For Cs3ZnCl5 (I4/mcm), the strain along [100] under uniaxial stress is varied until the volume per atom comes to 33.36 Å³ within 0.01 Å³. Runs use VASP with PBEsol. The available settings are 0, +0.5, +1 and +1.5 %. Runs at other settings are not possible.

The search starts at 0 % with a result of 33.22 Å³. The value is too low, and stretching a crystal usually gives it more volume. The next setting is therefore +0.5 %, with a result of 33.29 Å³.

A straight line through the last two runs reaches the target at about +1.00 %. The nearest available setting, +1 %, gives 33.36 Å³. With this result inside the tolerance, the search for 33.36 Å³ is complete.